# Screening of crystals that contain oxygen for a target band gap

Which of 11 crystals that contain oxygen has a band gap of 3.60 eV, within 0.20 eV? Candidates were calculated one at a time using LDA in CP2K.

Previously calculated mean nearest-neighbour distances of the candidates are listed below.

```
candidate	mean nearest-neighbour distance (Å)
ZrSn2Pb3O9 (Amm2)	2.07
CuSnO2 (I4mm)	2.03
YScP2O8 (I-4m2)	1.65
ZnCd4O5 (R-3m)	2.27
ScAl3O6 (R-3)	1.87
Ca3ZnO4 (Imm2)	2.14
CdCO3 (R-3c)	1.48
ScAlO3 (cubic perovskite)	1.93
Ca4Bi2O (I4/mmm)	2.65
BiSbAs2O8 (Pm)	1.77
SiO2 (P6_422)	1.60
```

The candidates were ordered using a trend found in earlier results for crystals that contain oxygen: those with a larger mean nearest-neighbour distance mostly had a smaller band gap. CuSnO2 was calculated first. Its band gap came out at 0.00 eV. Since the value fell short of the target, SiO2 was chosen for its smaller mean nearest-neighbour distance of 1.60 Å. The result was 6.99 eV. A linear estimate from the last two results placed the target near a mean nearest-neighbour distance of 1.81 Å. The closest remaining candidate, BiSbAs2O8 at 1.77 Å, returned 3.02 eV. The last two results, joined by a straight line, indicated a mean nearest-neighbour distance of roughly 1.75 Å. The next candidate was YScP2O8 (1.65 Å), giving 4.39 eV. The search was closed after four runs with no crystal found. The guiding rule and the results placed the required mean nearest-neighbour distance between 1.65 Å and 1.77 Å. No remaining candidate had a mean nearest-neighbour distance in that interval. The nearest value recorded was 3.02 eV, for BiSbAs2O8.